**ZnPt (P4/mmm): reaching a set elastic constant C33 by adjusting pressure**

My target is an elastic constant C33 of 268.4 GPa for ZnPt (P4/mmm), with a tolerance of 2.0 GPa. I vary the pressure and calculate each setting with PET-OMAD-S in UPET 0.3.1. I can only run calculations at the following settings: 0, 2.5, 5 and 7.5 GPa.

At 0 GPa I get 230.6 GPa. First run: extreme setting, value too low. Remaining settings lie on one side. Run at 2.5 GPa gives 243.3 GPa. A straight line through the last two runs reaches the target at about 7.4 GPa. The nearest available setting is 7.5 GPa, which gives 269.3 GPa. That result, 269.3 GPa at 7.5 GPa, is close enough to 268.4 GPa, and the search ends here after three runs.